Calculations with MACE-MPA-0 in MACE were run to find the biaxial strain in the (010) plane that brought the volume per atom of Zr2TiNbSi2C2 (Pmm2) to 15.505 Å³ within 0.030 Å³. Only the settings -0.8, 0, +0.8 and +1.6 % were available for runs.

At −0.8 %, the initial run yielded 15.070 Å³. Because stretching a crystal usually gives it more volume, and because the value so far was too low, the search continued with +0.8 %. This run gave 15.398 Å³.

A straight-line estimate through the last two results gave roughly +1.32 %. Rounded to the nearest available setting, +1.6 %, this yielded 15.567 Å³. Although 15.505 Å³ fell between the results for +0.8 % and +1.6 %, neither was within the tolerance, and these two settings were adjacent. The closest run was +1.6 %, which gave 15.567 Å³. By linear interpolation, the target corresponded to about +1.31 %.

All runs from the steps above were collected in the table below, earliest first.

| strain (%) | volume per atom (Å³) |
|---|---|
| −0.8 | 15.070 |
| 0.8 | 15.398 |
| 1.6 | 15.567 |